## Zr2HfNb2N5 (R3m): search over pressure for a target volume per atom

Aim of this series: the pressure giving Zr2HfNb2N5 (R3m) a volume per atom of 11.116 Å³ within 0.030 Å³, found from runs with r2SCAN in VASP 6.6.1. The runs were limited to 0, 4, 8, 12 and 16 GPa. No other settings were possible.

The first run, at 4 GPa, gave 11.246 Å³. Result too high. Because pressure lowers the volume per atom, the search moved to 8 GPa, which returned 11.103 Å³. This result was close enough to the target of 11.116 Å³, within the tolerance, and the search was finished. Interpolated between runs: exactly 11.116 Å³ at about 7.64 GPa.